Task: find the thickness of a film with (110) faces at which the surface energy of ZrN (rock salt) reaches 2.638 J/m², within 0.004 J/m². Calculations with PBE in CP2K 2026.2. Runs are available only at 4.9, 6.5, 8.1 and 9.8 Å.

Run 1, at 9.8 Å: 2.522 J/m².

Result of the first run is below the target. That run already sat at the limit of the range, so the search can only move one way. 6.5 Å gives 2.639 J/m².

That meets the tolerance. No further runs needed.